**The biaxial strain in the (110) plane that gives HfTiO4 (P-42_1m) a chosen volume per atom**

Runs with PBE in Quantum ESPRESSO determine the biaxial strain in the (110) plane at which HfTiO4 (P-42_1m) has a volume per atom of 11.29 Å³, within 0.02 Å³. Only the settings -2.4, -1.6, -0.8 and 0 % are available for this search.

The initial setting is -1.6 %, and the result is 11.44 Å³. So far the result is too high, and stretching a crystal usually gives it more volume. The next run therefore uses -2.4 % and yields 11.29 Å³. This result is close enough to 11.29 Å³, and the search ends after two runs.